## A wanted surface energy among films with (010) faces

Among 14 films with (010) faces, the one with a surface energy of 0.43 J/m², within 0.08 J/m², is sought. The surface energy is calculated for one candidate at a time, with PBEsol in the unnamed plane-wave code.

Earlier work provides mean nearest-neighbour distance for each candidate, as listed in the following table.

```
candidate        crystal structure    film  mean nearest-neighbour distance (Å)
Y2Hf2O7(010)                  C2/m  14.1 Å                                 2.00
Ni3Ag2Sn2(010)                  Cm   8.0 Å                                 2.49
SrSnS3(010)                   Pnma   7.7 Å                                 2.52
Sc2TiSiO7(010)                  Cm   4.3 Å                                 1.77
ZrInAgTe3(010)              P2_1/m   8.2 Å                                 2.80
Sc3GaIn2N6(010)               C2/m  14.4 Å                                 2.15
Lu2Se3(010)                   Immm   8.3 Å                                 2.71
AgMo(010)                   P2_1/m   6.1 Å                                 2.54
GeSnSb2Te5(010)                 Cm   9.2 Å                                 2.86
CoCuAg2(010)                  C2/m   8.0 Å                                 2.50
HfTiN(010)                    Cmmm   3.7 Å                                 2.08
In3Sn(010)                      Cm   8.3 Å                                 2.85
Si2N2O(010)                 Cmc2_1  11.0 Å                                 1.65
InBiS2(010)                 P2_1/m  11.1 Å                                 2.58
```

For films with (010) faces, earlier results indicate that a larger mean nearest-neighbour distance mostly goes with a lower surface energy. The candidates are chosen with this in mind.

The search begins with In3Sn(010). It gives 0.26 J/m².

Too low a value is found. Next comes ZrInAgTe3(010), whose mean nearest-neighbour distance is smaller, at 2.80 Å. The result is 0.44 J/m².

This crystal meets the requirement. The search is finished after two runs.